The thickness of a hydrogen-capped film with (111) faces at which the ionisation energy of Si (diamond) reaches 4.73 eV, within 0.01 eV, is determined from PBEsol calculations performed with GPAW 26.7.0. Only the settings 6.3, 9.4, 12.5 and 15.7 Å were accessible to the calculations.

At 15.7 Å, a value of 4.70 eV is obtained. The value from the first run at an extreme setting was found to be too low, which left settings on one side only. 12.5 Å was taken next and gave 4.73 eV. The tolerance is therefore satisfied, and the search was completed after two runs.